The question is at which biaxial strain in the (100) plane the volume per atom of MnFeNi5Pt (P4/mmm) reaches 11.32 Å³, within 0.01 Å³. I answered it with PBEsol calculations in GPAW 26.7.0. The available settings for runs are -1.5, -1, -0.5 and 0 %, and no others.

The first run, at −0.5 %, gives 11.43 Å³. The value so far is too high. Since stretching a crystal usually gives it more volume, the next run was −1.5 %, which gave 11.32 Å³. The result is within the tolerance. The search is finished after two runs.